Among 11 crystals that contain indium, one with a Young's modulus of 98.4 GPa, within 5.0 GPa, is sought. Candidates are calculated one at a time with PBE in the unnamed code. Earlier calculations give the volume per atom of each candidate, as listed below.

\begin{tabular}{lrr}
\hline
candidate & structure & volume per atom (Å³) \\
\hline
Sc6In2CN & Fm-3m & 18.351 \\
In4AsP3 & I2\_12\_12\_1 & 27.191 \\
In5AsN4 & Imm2 & 18.152 \\
In4SbAsP2 & Amm2 & 29.612 \\
Al3Ga2InP6 & Cm & 21.700 \\
AlInO3 & R-3c & 10.280 \\
GaInP2 & R3m & 23.649 \\
GaInSe3 & P6\_3/mmc & 25.888 \\
In2BSb2P & P3m1 & 26.831 \\
ScAlIn2O6 & R3 & 11.682 \\
Ga4In2As3P3 & Cm & 23.977 \\
\hline
\end{tabular}

Among crystals that contain indium, a larger volume per atom mostly goes with a lower Young's modulus, according to earlier results. The choice of candidate follows this. Calculated first, Sc6In2CN gives a Young's modulus of 194.5 GPa. Since the value is too high, In4SbAsP2 follows, with its larger volume per atom of 29.612 Å³. The result is 64.7 GPa. By a straight line through the last two results, the target lies at a volume per atom of roughly 26.688 Å³. Next is In2BSb2P (26.831 Å³), with a result of 63.5 GPa. With In2BSb2P, the result moves away from the target despite its volume per atom. The rule of thumb is only a guide, and the search continues. Since the value is too low, GaInP2 follows, with its smaller volume per atom of 23.649 Å³. The result is 96.3 GPa. It is therefore the crystal that was sought, and no further candidates need checking.